# A screen of crystals with the rutile structure by maximum zone-centre phonon frequency without LO shift

This brief searches 11 crystals with the rutile structure for one whose maximum zone-centre phonon frequency without LO shift is 245.29 cm⁻¹, to within 20.00 cm⁻¹. Each candidate is calculated in turn with PBEsol, using VASP. For each candidate, the mean nearest-neighbour distance is already available from earlier calculations.

```
candidate,mean nearest-neighbour distance (Å)
OsSe2,2.435
NiF2,1.981
Ti2N,2.059
PtO2,1.979
BeF2,1.712
Na2O,2.284
FePb2,2.575
MgCl2,2.477
VF2,2.055
RhO2,1.939
HfSe2,2.604
```

The choice here is guided by earlier results for crystals with the rutile structure: a larger mean nearest-neighbour distance mostly comes with a lower maximum zone-centre phonon frequency without LO shift.

1. Calculating Na2O first gives a maximum zone-centre phonon frequency without LO shift of 347.57 cm⁻¹.
2. To bring the value down, the search moves to a larger mean nearest-neighbour distance. With 2.435 Å, OsSe2 is chosen, and it gives 311.88 cm⁻¹.
3. This is too high, so a crystal with a larger mean nearest-neighbour distance is tried next: FePb2, whose mean nearest-neighbour distance is 2.575 Å. It gives 248.30 cm⁻¹.

That matches the target of 245.29 cm⁻¹, so this is the crystal that was sought.